Using HSE06@PBE in GPAW, we searched among 12 films with (001) faces for one whose electron affinity is 2.05 eV, allowing a deviation of 0.10 eV, and calculated the candidates one by one. All calculations start from structures that had previously been relaxed with r2SCAN. For each of the candidates, the band gap is available from previous calculations, as shown below.

| candidate | crystal structure | film | band gap (eV) |
|---|---|---|---|
| Sr2PdO3(001) | Immm | 12.7 Å | 2.0 |
| TaInO4(001) | P2/c | 10.4 Å | 4.5 |
| YAsO4(001) | I4_1/a | 5.6 Å | 5.8 |
| CaSe(001) | rock salt | 8.8 Å | 3.4 |
| Li9Bi2Sb(001) | Immm | 14.0 Å | 1.3 |
| CsI(001) | – | 12 Å, Cs at the surface | 4.8 |
| AlAs(001) | Pa-3 | 10.4 Å | 1.9 |
| BaWO4(001) | I4_1/a | 12.5 Å | 6.4 |
| RuSe2(001) | Pa-3 | 12.0 Å | 1.4 |
| MgO(001) | rock salt | 4.2 Å | 4.9 |
| SrH2(001) | Pnma | 7.2 Å | 4.1 |
| InCl(001) | Cmcm | 15.8 Å | 2.1 |

Among films with (001) faces, a larger band gap has generally gone together with a smaller electron affinity in earlier results, so the search was steered accordingly.

A first calculation, for MgO(001), yielded an electron affinity of 1.60 eV.

That was lower than wanted, so the search continued with SrH2(001), which has a smaller band gap at 4.1 eV. Its result was 1.13 eV.

With SrH2(001), the result moved away from the target instead of toward it, a reminder that the band gap does not decide everything. The search continued. As that fell short of the target, Sr2PdO3(001) followed, a crystal with a smaller band gap (2.0 eV), and it gave 2.07 eV.

This is the crystal that was sought, so the search ended here after three runs.